For MgCd4Te3Se2 (I-4m2), we want to find the strain along [110] under uniaxial stress at which the volume per atom comes to 31.198 Å³, within 0.007 Å³. We answer this with calculations using PBEsol in VASP 6.6.1. Before we look for an answer, keep in mind that calculations can only be run at a fixed set of settings, namely -1.5, -0.75, 0, +0.75 and +1.5 %.

The search starts at 0 %, where the result is 31.219 Å³.

The value so far is too high. We know that stretching a crystal usually gives it more volume, so the next setting should lie on the side this points to. We try -1.5 %, which gives 31.144 Å³.

If we draw a straight line through the last two results, it meets the target at roughly -0.42 %. We take the closest available setting, -0.75 %, and get 31.182 Å³.

The search ends without a matching setting. The target of 31.198 Å³ lies between the results for -0.75 % and 0 %, which are neighbouring settings, but neither result is within the tolerance. The closer of the two is -0.75 %, with 31.182 Å³. A straight line between the two results would reach the target at about -0.43 %.